We have 13 crystals that contain oxygen and want one with a density of 2.657 g/cm³, allowing 0.200 g/cm³. Calculations with LDA in CP2K are made for one candidate at a time. For every candidate the mean atomic mass is known beforehand, and we list it below.

```
candidate          mean atomic mass (u)
Sc4GeO8 (C2/m)                     29.3
Ti3NO3 (R-3m)                      29.4
ZrSi3O8 (Fmm2)                     25.3
MgHg3O4 (P3m1)                     86.3
Si2CO6 (C222)                      18.2
ZrTiO4 (Cmmm)                      33.8
Sc2InCu3O6 (C2/m)                  40.9
Mg2CuGeO4 (Cm)                     31.1
SiPbO3 (Cm)                        56.7
ScFeBiSbO6 (R3)                    52.8
SnO2 (P4_2/mnm)                    50.2
GaInBi2O6 (P-3m1)                  69.8
MgZn2CdO4 (P1)                     41.4
```

Among crystals that contain oxygen, a higher mean atomic mass has mostly gone together with a higher density in earlier results, and this guides our choice.

We begin with Sc4GeO8, for which the calculation gives 4.254 g/cm³.

The value lies above the target. Moving to a lower mean atomic mass, we calculate Si2CO6, whose mean atomic mass is 18.2 u, and get 2.686 g/cm³.

This is the crystal we were looking for, and the search ends here after two runs.